### Mg2ZnO3 (P-3m1): finding the biaxial strain in the (11-20) plane that gives a chosen band gap

At what biaxial strain in the (11-20) plane does the band gap of Mg2ZnO3 (P-3m1) reach 3.12 eV, within 0.01 eV? Calculations with PBEsol in VASP answer this question. Runs are possible at -1, -0.5, 0, +0.5 and +1 % and at no other setting.

The first run, at 0 %, gives 3.04 eV.

The result lies below the target. A single run cannot reveal the trend, so the next run is at +1 %. The value there is 2.89 eV.

By a linear estimate, the target lies at about -0.53 %. The closest setting we can use is -0.5 %, which gives 3.08 eV.

A straight line through the last two runs reaches the target at about -0.82 %. The nearest available setting is -1 %, and it gives 3.12 eV.

With this result the target is met within the tolerance. In total the search took four runs.

The table below lists all runs described above in the order in which they were made.

| strain (%) | band gap (eV) |
|---|---|
| 0 | 3.04 |
| 1 | 2.89 |
| -0.5 | 3.08 |
| -1 | 3.12 |